### The biaxial strain in the (001) plane that gives NiPdGe2 (P2_1/c) a chosen mean nearest-neighbour distance

Runs with PBE in Quantum ESPRESSO 7.5 determine the biaxial strain in the (001) plane at which NiPdGe2 (P2_1/c) has a mean nearest-neighbour distance of 2.4462 Å, within 0.0020 Å. Runs are possible at -1.5, 0, +1.5 and +3 % only.

The search begins at 0 %, which yields 2.4332 Å. The value so far is too low. Since stretching a crystal usually moves its atoms apart, the search moves to +3 %, which gives 2.4575 Å.

A straight line through the last two runs reaches the target at about +1.6 %. The nearest available setting is +1.5 %, and it gives 2.4455 Å. The value falls within the tolerance of the target, which ends the search.